Calculations with LDA in Quantum ESPRESSO were used to find the pressure giving ReTeS (P-6m2) a density of states near the Fermi level of 0.880 states/eV per atom, within 0.004 states/eV per atom. These calculations used structures relaxed previously with PBE+D3(BJ). No runs were possible between or beyond the listed settings, which were 0, 2, 4, 6 and 8 GPa.

A first run at 8 GPa gave 0.772 states/eV per atom. With the first run already at the end of the available settings and its result too low, only one side was left to search. The run at 6 GPa followed and gave 0.805 states/eV per atom.

A linear estimate from the last two runs put the target at about 1.5 GPa. The run was made at 2 GPa, the nearest available, and gave 0.869 states/eV per atom. The step had helped but fell short, and a run further on at 0 GPa gave 0.880 states/eV per atom. This was close enough to 0.880 states/eV per atom, and the search was closed after four runs.